LiAl (Fd-3m): finding the pressure that gives the wanted mean nearest-neighbour distance

The task is to find the pressure that brings the mean nearest-neighbour distance of LiAl (Fd-3m) to 2.496 Å, within 0.010 Å. Calculations with PET-MAD-S 1.6 in UPET 0.3.1 answer it. At present the workflow accepts just the settings 0, 5, 10, 15 and 20 GPa.

The first result is 2.743 Å, at 0 GPa.

The last run leaves the value too high. It is known that pressure usually brings the atoms closer together. Accordingly, the next run takes 5 GPa, giving 2.658 Å.

Drawing a straight line through the last two results, we expect the target at about 14.5 GPa. The closest setting we can use is 15 GPa, which gives 2.543 Å.

By a linear estimate, the target lies at about 19.1 GPa. The run at 20 GPa, the nearest available setting, gives 2.500 Å.

The value is close enough to 2.496 Å, so no further runs follow.

The table below lists all runs described above, in the order in which we made them.

<table>
<tr><th>pressure (GPa)</th><th>mean nearest-neighbour distance (Å)</th></tr>
<tr><td>0</td><td>2.743</td></tr>
<tr><td>5</td><td>2.658</td></tr>
<tr><td>15</td><td>2.543</td></tr>
<tr><td>20</td><td>2.500</td></tr>
</table>